# Identifying, among crystals that contain potassium, a crystal of given effective hole mass

Which of 11 crystals that contain potassium has an effective hole mass of 1.853 mₑ, within 0.080 mₑ, is determined by calculating the effective hole mass of one candidate at a time with PBEsol in GPAW. Earlier calculations give the following values of minimum direct gap for the candidates.

```
candidate          minimum direct gap (eV)
KInS2 (I-42d)                          1.9
KSc2AgTe4 (P2/m)                       0.4
K4CdAs2 (R-3m)                         0.8
CsKH2F4 (I422)                         6.5
K3IO (Pm-3m)                           1.1
KClF2 (R-3m)                           3.5
K2AgSbBr6 (Fm-3m)                      1.8
K2LuAgI6 (Fm-3m)                       2.2
K2Hg3Si2S8 (C2)                        2.1
KHf2BiO6 (Amm2)                        3.9
K3Na2Cl5 (Immm)                        4.9
```

Earlier results for crystals that contain potassium show that those with a larger minimum direct gap mostly have a larger effective hole mass. This guides the choice of candidates.

The first calculation, for K2Hg3Si2S8, gives 0.760 mₑ. With the value too low, the next choice is K3Na2Cl5, whose minimum direct gap of 4.9 eV is larger. The calculation gives 1.829 mₑ. With this result the target of 1.853 mₑ is met within the tolerance, and the search among the crystals ends here.